At what strain along [0001] under uniaxial stress does ZnIn2SnO6 (R3) attain a transverse strain of -0.533 %, to within 0.050 %? Calculations with MACE-MPA-0 in MACE 0.3.16 are used to answer this. Within this study, a crystal can be evaluated at -2.4, -1.2, +1.2 and +2.4 % only.

Starting at +1.2 %, one obtains -0.268 %. So far the value is too high. It is known that a crystal that is stretched in one direction usually shrinks across it. The search therefore moves to +2.4 %, and the result is -0.526 %. With this result inside the tolerance, the search is complete after two runs.